Share of Sc replaced by Ga and the density of ScN (zinc blende)

This section asks one question. What share of Sc replaced by Ga gives ScN (zinc blende) a density of 6.3 g/cm³, within 0.1 g/cm³? Runs with LDA in Quantum ESPRESSO settle it. The calculations can be done at 0, 25, 62.5, 75 and 100 % only.

A first run at 75 % gives 5.5 g/cm³.

This value is too low. With only one run, the direction is open. A second run at 62.5 % gives 5.1 g/cm³.

Drawing a straight line through the last two results gives about 100 %. The run at 100 %, the nearest setting, yields 6.3 g/cm³.

This meets the target of 6.3 g/cm³ within the tolerance. The search ends after three runs.

The following table gives every run, in the order of calculation.

```
share replaced (%),density (g/cm³)
75,5.5
62.5,5.1
100,6.3
```